Which of these 11 crystals that contain silicon has a transverse speed of sound of 3.0 km/s, within 0.1 km/s? We calculate the transverse speed of sound for one candidate at a time, using PET-MAD-S 1.6 in UPET. Here is the mean atomic mass of each candidate, which is already known:

```
candidate      structure  mean atomic mass (u)
ZnSiSb2            I-42d                  84.2
Si5C7                 C2                  18.7
Si7GeSn3C3            Cm                  47.2
V2SiS2N2           P-6m2                  31.7
SiGe8Sn               Cm                  72.8
Zn2Si       antifluorite                  52.9
HfPtSi      half-Heusler                 133.9
HfTiIr2Si4            Pm                  90.4
Zn4Si3GeN8            P1                  33.2
K2ZnSiSe4            I-4                  60.9
Ti4AlSi3          I4/mmm                  37.8
```

Here is a helpful pattern from earlier results: among crystals that contain silicon, the transverse speed of sound mostly falls as the mean atomic mass rises. So we let the mean atomic mass guide our choice.

First we calculate V2SiS2N2 and get a transverse speed of sound of 5.5 km/s.

Too high. So we look for a higher mean atomic mass and choose ZnSiSb2, at 84.2 u. Its result is 2.5 km/s.

A linear estimate based on the last two results points to a mean atomic mass of about 75.5 u. We pick SiGe8Sn, whose mean atomic mass of 72.8 u is nearest among the remaining crystals, and get 2.7 km/s.

With a straight line through the last two results, the target should be at a mean atomic mass of about 55.7 u. Nearest to that among the rest is Zn2Si, at 52.9 u, which gives 2.2 km/s.

The value for Zn2Si went the wrong way, even though its mean atomic mass suggested otherwise. So the mean atomic mass is not all that counts, and we continue. We are below the target, which points to a lower mean atomic mass. The next candidate is Ti4AlSi3, with a mean atomic mass of 37.8 u, and it gives 3.0 km/s.

This crystal matches the target of 3.0 km/s, so we are done after five runs.